**Search of crystals of four elements for a target minimum direct gap**

Which of 9 crystals of four elements has a minimum direct gap of 0.7 eV within 0.1 eV? Candidates are calculated one at a time with MN15-L in VASP. Before these calculations, all structures had been relaxed with PBEsol.

The table below gives the mean atomic mass of every candidate, which is known beforehand.

```
candidate	structure	mean atomic mass (u)
Ba2NiPtS6	P3m1	72.1
Sc2AlInN4	P2/m	36.0
YSc2InN4	P2/m	43.7
CdAg2SiS4	I-42m	60.6
Ba2NiPtO6	P3m1	62.4
Na2CdSiS4	I-42m	39.3
K2CdSiS4	I-42m	43.4
CdAu2SiS4	I-42m	82.8
Li2CdSiS4	I-42m	35.3
```

Guide for crystals of four elements: a higher mean atomic mass mostly means a smaller minimum direct gap, according to earlier results. The search starts with YSc2InN4, which gives 1.3 eV. The last value is too high. Moving to a higher mean atomic mass, the next candidate is CdAg2SiS4, with 60.6 u. It gives 1.8 eV. The result for CdAg2SiS4 moved away from the target, contrary to the rule of thumb. The mean atomic mass is therefore not the only factor. The search continues. To bring the value down, a crystal with a higher mean atomic mass is taken: Ba2NiPtS6, at 72.1 u. Its result is 0.7 eV. This crystal is the one sought. The search is complete.